Exercise: setting the lattice parameter a of GaAlN2 (P-4m2) by changing the share of N replaced by O

Using PET-OMat-S in UPET 0.3.1, we search for the share of N replaced by O at which the lattice parameter a of GaAlN2 (P-4m2) equals 3.2125 Å within 0.0020 Å. You can only run the calculation at the following settings: 0, 6.25, 12.5 and 25 %.

At 6.25 %, the first calculation gives 3.1696 Å. The result is too low, but a single run cannot tell us which way to move. A second run at 25 % gives 3.2120 Å. This lies within the tolerance of the target, so no further runs are needed.